For ZrOs (CsCl type), the aim is a work function of 4.394 eV, within 0.008 eV. The question is what thickness of a film with (110) faces gets there, and PBE calculations in CP2K answer it. Not every setting is open to calculation. Runs can be carried out at 7, 9.3, 11.6 and 13.9 Å only.

To begin with, a calculation at 9.3 Å yields 4.423 eV.

Too high, then. To learn which way the value moves, a second calculation at 11.6 Å follows, and it yields 4.391 eV. That is within the tolerance, so the search ends after two runs.